## Which of the crystals of two elements has the wanted mean nearest-neighbour distance

The task here is to find, among 13 crystals of two elements, a crystal whose mean nearest-neighbour distance is 2.61 Å within 0.04 Å. Each candidate is calculated in turn with r2SCAN+D3(BJ) in VASP.

Before the search begins, the mean atomic mass is known for all candidates. The values are listed below.

```
candidate,mean atomic mass (u)
HgTe (P3_221),164.1
SiS2 (P4_2/nmc),30.7
VTe4 (C2/c),112.3
Bi2Te3 (R-3m),160.2
YCl (wurtzite),62.2
BaTe (rock salt),132.5
CuF2 (Pbca),33.8
CuTe (Pmmn),95.6
Bi2S3 (C2/m),102.8
HgSe (P3_221),139.8
MgO (rock salt),20.2
SBr (Aea2),56.0
SnS2 (I-42d),60.9
```

For crystals of two elements, earlier results indicate that the mean nearest-neighbour distance is mostly larger where the mean atomic mass is higher. The choice of candidates follows this trend.

We begin with MgO, whose mean nearest-neighbour distance comes out at 2.09 Å. Too low. Following the rule of thumb, we move to a higher mean atomic mass and calculate CuTe (95.6 u), which gives 2.58 Å. This is close enough to the target of 2.61 Å, so this is the crystal we set out to find.